At which biaxial strain in the (001) plane does the in-plane stress of Si5Sn (I-4m2) reach 1.750 GPa, within 0.300 GPa? GFN1-xTB calculations in tblite answer this. Calculations are available only at the following settings: -3, -1.5, +1.5 and +3 %.

The run at +3 % comes first and gives 3.068 GPa. The value so far is too high. Since more stretching needs more tensile stress, the next run uses −1.5 %, which gives −1.788 GPa. A straight line through the two latest runs gives about +1.8 %. Rounded to the nearest setting, +1.5 %, the run yields 1.602 GPa. The result meets the target of 1.750 GPa within the tolerance, so no further run is needed. The search took three runs.